Biaxial strain in the (0001) plane required for a given maximum zone-centre phonon frequency without LO shift of SiGe5 (P-3m1)

For SiGe5 (P-3m1), the biaxial strain in the (0001) plane is varied until the maximum zone-centre phonon frequency without LO shift equals 434.3 cm⁻¹ within 1.0 cm⁻¹. Each run uses Tersoff in LAMMPS. The available settings are restricted to -3, -2, -1 and 0 %.

At 0 %, the first calculation yields 427.3 cm⁻¹. Because the starting setting lies at the edge of the range and its result is too low, the remaining settings all lie on one side. Of these, -1 % is run next and yields 434.4 cm⁻¹. This is within the tolerance of the target, and the search stops after two runs.